Calculations with PBE+D3(BJ) in VASP are used to find which of 10 sheets that contain sulfur reaches an energy above the bulk of 0.342 J/m², within 0.010 J/m². We go through the candidates one by one.

We start from values found in earlier calculations. The following table gives the mean nearest-neighbour distance for each candidate.

```
candidate          form  mean nearest-neighbour distance (Å)
Sn3SeS5        2 layers                                 2.59
Ta2WS6         2 layers                                 2.43
PtSn2Se5S  single layer                                 2.51
WMoSeS3        3 layers                                 2.42
Al2CuS4    single layer                                 2.25
TaVSnS6    single layer                                 2.44
TaMo2SeS5      2 layers                                 2.42
VSn2Se5S       2 layers                                 2.50
SnSeS          3 layers                                 2.64
HfSnTe2S2  single layer                                 2.66
```

A trend from earlier results guides the choice. Among sheets that contain sulfur, those whose mean nearest-neighbour distance is larger mostly have an energy above the bulk that is lower.

1. Our first calculation is for TaMo2SeS5. The energy above the bulk is 0.623 J/m².
2. We are above the target, so the next crystal should have a larger mean nearest-neighbour distance. SnSeS fits, with 2.64 Å, and gives 0.364 J/m².
3. A straight line through the last two results puts the target at a mean nearest-neighbour distance of about 2.66 Å. Of the crystals left, HfSnTe2S2 comes nearest, with 2.66 Å. It gives 0.341 J/m².

This crystal meets the target of 0.342 J/m². The search took three runs.